This part of the report searches 9 crystals of space group Cmmm for one with a density of 4.68 g/cm³, within 0.20 g/cm³, and the density of each candidate is calculated in turn with PBE in VASP 6.6.1. Since the mean atomic mass is already available for every candidate, it is given in the following table.

<table>
<tr><th>candidate</th><th>mean atomic mass (u)</th></tr>
<tr><td>Au2PtSe4</td><td>129.27</td></tr>
<tr><td>Zn</td><td>65.38</td></tr>
<tr><td>Lu2AlN3</td><td>69.82</td></tr>
<tr><td>GaAl3N4</td><td>25.84</td></tr>
<tr><td>K2H</td><td>26.40</td></tr>
<tr><td>Ge3SnO8</td><td>38.72</td></tr>
<tr><td>Li3Si2N</td><td>15.17</td></tr>
<tr><td>InHgSe</td><td>131.46</td></tr>
<tr><td>SnTeS4</td><td>62.43</td></tr>
</table>

Since earlier results for crystals of space group Cmmm show that a higher mean atomic mass generally comes with a higher density, this was used as a guide in the search.

Starting with SnTeS4, the density comes out as 4.06 g/cm³.

The value is below the target, so the search moves to a candidate with a higher mean atomic mass. This is Lu2AlN3, whose mean atomic mass is 69.82 u, and it gives 7.64 g/cm³.

A linear estimate from the last two results places the target near a mean atomic mass of 63.71 u. Among the candidates left, Zn is closest at 65.38 u, and its result is 6.03 g/cm³.

Over three runs, no crystal with the desired properties turned up. According to the guiding rule and the values computed along the way, the mean atomic mass of the wanted crystal ought to lie between 62.43 u and 65.38 u, but none of the remaining candidates does. The nearest value we reached was SnTeS4's, at 4.06 g/cm³.